Crystals that contain tin: search by phonon-limited resistivity at 300 K

This section searches 11 crystals that contain tin for a phonon-limited resistivity at 300 K of 20.22 μΩ cm within 0.60 μΩ cm, calculating one candidate after another with r2SCAN in the unnamed plane-wave code. The table lists the Drude plasma energy of each candidate as obtained in earlier calculations.

| candidate | structure | Drude plasma energy (eV) |
|---|---|---|
| SrMg2InSn | I4mm | 4.0 |
| SnP | rock salt | 8.8 |
| Pt2Sn | I4/mmm | 7.6 |
| SnP | I4mm | 7.4 |
| SnSb | I4mm | 6.9 |
| InAuPdSn | P3m1 | 7.1 |
| La3SnO | Pm-3m | 4.7 |
| Cu4AuSn | F-43m | 7.3 |
| InCu4Sn | F-43m | 6.3 |
| CuAgSn | half-Heusler | 8.4 |
| MgAgSn | half-Heusler | 6.7 |

For crystals that contain tin, earlier results indicate that the phonon-limited resistivity at 300 K is mostly lower where the Drude plasma energy is higher. The search uses this as a guide.

Calculation begins with SnP (I4mm), which gives 8.60 μΩ cm. The value is below the target, which calls for a lower Drude plasma energy. InCu4Sn, at 6.3 eV, gives 8.99 μΩ cm. Too low. Next: La3SnO, with a lower Drude plasma energy (4.7 eV). Result: 42.40 μΩ cm. The closest result, 8.99 μΩ cm, belongs to InCu4Sn. According to the results and the rule that guided the search, the wanted crystal should have a Drude plasma energy of at least 4.7 eV and at most 6.3 eV. Since no untried candidate lies in this range, the search ends here, after three runs.